For SnO2 (rutile), the minimum direct gap depends on biaxial strain in the (001) plane. Which value gives 0.530 eV, within 0.020 eV? PBE+D3 calculations in PySCF decide. All structures come from an earlier relaxation with PBEsol. The choice of settings is fixed. Calculations can be done at 0, +1.5, +3 and +4.5 %, and at no other values.

First try: +1.5 %. This gives 0.662 eV. Too high, then. With one run, the direction is not yet clear. We try 0 % next and get 0.786 eV. A straight line through the last two runs reaches the target near +3.1 %. The closest available setting is +3 %. It gives 0.560 eV. Right direction, too short a step. We go on to +4.5 % and get 0.484 eV. At this point the search stops. Neither +3 % nor +4.5 % is within the tolerance, although 0.530 eV lies between their results. The two are neighbours. Closest is +3 %, with 0.560 eV. Interpolating linearly gives about +3.6 % for the target.